**Target elastic constant C44 in crystals that contain vanadium**

Which of 9 crystals that contain vanadium has an elastic constant C44 of 74 GPa, within 6 GPa? The elastic constant C44 is calculated with PET-OMat-S in UPET, one candidate at a time. Below are the candidates with their formation energy, taken from earlier calculations.

```
candidate,structure,formation energy (eV/atom)
V2AgSb3,P-4m2,0.09
TiTaVC3,P3m1,-0.68
Ta4VC5,R-3m,-0.59
V2AlFe3,P4/mmm,-0.29
TaVCN,P4/mmm,-0.78
TaVFe2,P4/mmm,-0.14
V2CoNi2Si4,P3m1,-0.21
V2CoNiSi2,R3m,-0.47
V2Al3As3,R32,-0.04
```

Earlier work on crystals that contain vanadium links formation energy to elastic constant C44. A higher formation energy mostly comes with a lower elastic constant C44. The choice of candidates follows this.

V2AlFe3 is calculated first and gives 99 GPa.

Above target. We move to a higher formation energy and calculate TaVFe2, at -0.14 eV/atom. This gives 71 GPa.

This is within the tolerance. The search is complete.